Among 11 crystals of three elements, one with a longitudinal speed of sound of 6.0 km/s within 0.2 km/s is sought. The calculations use PET-OMat-S in UPET, one candidate at a time. Below, each candidate is listed with its known mean atomic mass.

| candidate | structure | mean atomic mass (u) |
|---|---|---|
| TaSi2C3 | P3m1 | 46 |
| MnIrB4 | Pmm2 | 48 |
| NaAgSe | Pnma | 70 |
| TiAlN2 | P3m1 | 26 |
| Ti3MoN2 | Imm2 | 45 |
| NbMnB2 | Amm2 | 42 |
| In2CuSn | P4/mmm | 103 |
| CuAuSn2 | P3m1 | 124 |
| CoNiRu2 | P3m1 | 80 |
| ScVSi2 | Pmc2_1 | 38 |
| Al6Pt6W | Cm | 117 |

For crystals of three elements, earlier results indicate that longitudinal speed of sound mostly falls where mean atomic mass is higher. The search uses this to pick candidates. Starting with Al6Pt6W, the calculation gives 4.3 km/s. Since the result is too low, CoNiRu2 is chosen next for its lower mean atomic mass of 80 u, and it gives 6.0 km/s. This crystal is the one that was looked for, and the search ends here.